We want the lattice parameter c of CoRuSi2 (P4/mmm) to be 5.538 Å, give or take 0.003 Å. The setting we change is the pressure. Each run is a MACE-MPA-0 calculation in MACE. Pick from 0, 3, 6, 9 and 12 GPa. Those are the only settings we can run.

Our first setting is 0 GPa. It gives 5.599 Å. The last value was too high. Since pressure usually shortens the lattice parameters, the right move is toward 3 GPa. The result there is 5.581 Å.

A straight line through the last two runs reaches the target at about 10.2 GPa. The nearest available setting is 9 GPa. It gives 5.550 Å. A straight line through the last two points meets the target at roughly 11.3 GPa. So we try 12 GPa next. The result is 5.537 Å. That falls within the tolerance. We are done after four runs.